The aim is to find which of 16 crystals of space group C2/m has a mean nearest-neighbour distance of 2.011 Å, within 0.020 Å. The mean nearest-neighbour distance is calculated for one candidate at a time with TPSS in VASP 6.6.1. Known values of mean atomic mass for all candidates are listed here.

```
candidate     mean atomic mass (u)
In2Si2O7                      36.2
TiRuSb2O6                     48.8
TiO                           31.9
TiRuBi2O6                     66.3
Si2Ge                         42.9
W5Mo3N8                       82.4
Cd2GeSn2O8                    51.0
Al3InO6                       29.2
Mg2GeSn2O8                    37.4
AlGaO3                        28.9
AlCo2CuO4                     34.0
InAs                          94.9
Y2Si2O7                       31.5
Y4Hf2TiSnO14                  50.1
Zn2GeSn2O8                    43.8
YSc6N7                        32.6
```

Among crystals of space group C2/m, a higher mean atomic mass has mostly gone with a larger mean nearest-neighbour distance in earlier results. The choice of candidates follows this trend.

1. The first calculation, for AlGaO3, yields a mean nearest-neighbour distance of 1.812 Å.
2. The result is too low, so the next candidate has a higher mean atomic mass: Zn2GeSn2O8, at 43.8 u. It gives 1.964 Å.
3. On a linear estimate, the target corresponds to a mean atomic mass of about 48.4 u. Among the candidates not yet tried, TiRuSb2O6 is closest with 48.8 u. Its result is 2.006 Å.

This crystal meets the target, which ends the search.